### Selecting from crystals of space group I4/mmm that contain oxygen by elastic constant C12

The task is to find, among 13 crystals of space group I4/mmm that contain oxygen, a crystal whose elastic constant C12 is 63 GPa, to within 2 GPa. Each candidate is calculated in turn with rigid-ion Morse in LAMMPS. We begin with what is already known. Earlier calculations provide the mean nearest-neighbour distance for every candidate, and these values are collected here.

\begin{tabular}{lr}
\hline
candidate & mean nearest-neighbour distance (Å) \\
\hline
Mg5Zn2O7 & 2.0985 \\
Ba3Sn2O7 & 2.2359 \\
CaZn2O3 & 2.0812 \\
Ba3Zr2O7 & 2.2664 \\
Sr2TiO4 & 2.1196 \\
Ba2TiO4 & 2.1953 \\
Mg4ZnO5 & 2.1019 \\
Ba2ZrO4 & 2.2653 \\
Sr3Al2O6 & 2.0335 \\
Sr2SiO4 & 2.0593 \\
Ca4ZnO5 & 2.2681 \\
Ba2SnO4 & 2.2418 \\
Mg4MnO5 & 2.1126 \\
\hline
\end{tabular}

Earlier results for crystals of space group I4/mmm that contain oxygen show that those with a larger mean nearest-neighbour distance mostly have a lower elastic constant C12, and this guides the choice of candidates. For the first candidate, Sr2SiO4, the elastic constant C12 is 103 GPa. This is above the target. A larger mean nearest-neighbour distance should help. Ba3Sn2O7 has a mean nearest-neighbour distance of 2.2359 Å, and its result is 73 GPa. Too high. Ba3Zr2O7, with a larger mean nearest-neighbour distance of 2.2664 Å, comes next. It yields 63 GPa. With this result the search ends: this crystal is the one that was looked for.